# Screening crystals of space group R-3m for a target formation energy

Search among 16 crystals of space group R-3m for a formation energy of −0.81 eV/atom, within 0.10 eV/atom. Method: PBE in VASP, one candidate per run.

The table lists the mean atomic mass of each candidate, known beforehand.

```
candidate	mean atomic mass (u)
Dy2V12Co5	65
FeAu	126
Ba2HgB2O6	54
CoIrRu2Si8	56
Ho2Zn12Co3Si2	71
LiSbF4	34
Nd2Fe15Co2	65
NaCrS2	35
Mg3ZnSi4N8	23
CaTb2Mg2Mn13	62
Y2V17B3	49
InFe2Co4Si	61
Sm2Ga2Fe15C3	60
Sr2HN	48
Ta4Nb3C7	78
GaTlTe2	132
```

Among crystals of space group R-3m, a higher mean atomic mass mostly goes with a higher formation energy, according to earlier results. The search uses this.

The first candidate is FeAu, with a formation energy of 0.24 eV/atom. Above target. Ho2Zn12Co3Si2, whose mean atomic mass is lower at 71 u, gives −0.25 eV/atom. Too high. Next is Y2V17B3, with the lower mean atomic mass of 49 u, giving 0.03 eV/atom. For Y2V17B3 the result moved the wrong way. This shows that mean atomic mass alone does not determine the outcome. The search continues. A candidate with a lower mean atomic mass should bring the value down. The next one is Mg3ZnSi4N8, whose mean atomic mass is 23 u, and it gives −0.76 eV/atom. This is the crystal that was sought. The search ends.